Matching a wanted substitution energy within tellurium-doped crystals that contain phosphorus

The 9 tellurium-doped crystals that contain phosphorus are searched for a substitution energy of 1.862 eV, within 0.090 eV, by calculating one candidate at a time with r2SCAN in the unnamed code.

Earlier calculations provide the distance to the site's neighbours of every candidate, listed below.

\begin{tabular}{lrrr}
\hline
candidate & crystal structure & defect & mean distance to neighbours (Å) \\
\hline
CuPN2 & I-42d & Te-doped, cell of 32 atoms & 2.37 \\
RuP3 & P-1 & Te-doped, cell of 48 atoms & 2.46 \\
Zn2Si2As3P & C2 & Te-doped, cell of 32 atoms & 2.63 \\
In3AgP2Se2 & P-4m2 & Te-doped, cell of 32 atoms & 2.88 \\
CdP2 & Pna2\_1 & Te-doped, cell of 24 atoms & 2.60 \\
Mg4P2Se & P4/mmm & Te-doped, cell of 28 atoms & 2.78 \\
GaP & zinc blende & Te-doped, cell of 54 atoms & 2.64 \\
YAlAsP & Pmm2 & Te-doped, cell of 32 atoms & 2.88 \\
Ga3InP4 & Amm2 & Te-doped, cell of 32 atoms & 2.72 \\
\hline
\end{tabular}

Among tellurium-doped crystals that contain phosphorus, those with a larger distance to the site's neighbours have mostly had a lower substitution energy in earlier results, and the choice of candidates follows this. Starting with Te-doped Mg4P2Se gives 1.529 eV. To bring the value up, Te-doped Ga3InP4 with a smaller distance to the site's neighbours (2.72 Å) is calculated next: 1.285 eV. Contrary to the rule of thumb, the value for Te-doped Ga3InP4 departs from the target. Other factors than distance to the site's neighbours matter, and the search goes on. Since the value is too low, the search moves to a smaller distance to the site's neighbours: Te-doped GaP (2.64 Å), giving 1.825 eV. The result is within the tolerance, and this crystal is the one sought.